Of 12 crystals of space group Fmmm, which reaches a Fermi velocity of 5.63 ×10⁵ m/s, within 0.20 ×10⁵ m/s? Calculations with PBEsol in Quantum ESPRESSO answer this, one candidate at a time.

Values of the mean nearest-neighbour distance, taken from earlier calculations, are listed for all candidates.

```
candidate  mean nearest-neighbour distance (Å)
Re2W                                     2.687
Ta2W                                     2.751
Ta2F                                     2.060
TiW2                                     2.712
Mn2Co                                    2.370
CrFe2                                    2.410
TaMo2                                    2.702
V2F                                      1.908
ReW2                                     2.699
Nb2F                                     2.073
Mn2Cr                                    2.398
CoRu2                                    2.515
```

For crystals of space group Fmmm, earlier results link a larger mean nearest-neighbour distance to a higher Fermi velocity in most cases. The choice follows this rule.

Ta2F is calculated first and gives 5.09 ×10⁵ m/s.

The value falls short of the target, so the next candidate has a larger mean nearest-neighbour distance. Nb2F, at 2.073 Å, gives 5.22 ×10⁵ m/s.

The value lies below the target, so Mn2Co is chosen for its larger mean nearest-neighbour distance, 2.370 Å. It yields 2.14 ×10⁵ m/s.

Contrary to the rule of thumb, the result for Mn2Co moved away from the target, which shows that mean nearest-neighbour distance is not all that counts. As the result is too low, the search moves to a larger mean nearest-neighbour distance, choosing Ta2W (2.751 Å). This gives 5.64 ×10⁵ m/s.

This meets the target within the tolerance, so the search ends here with this crystal.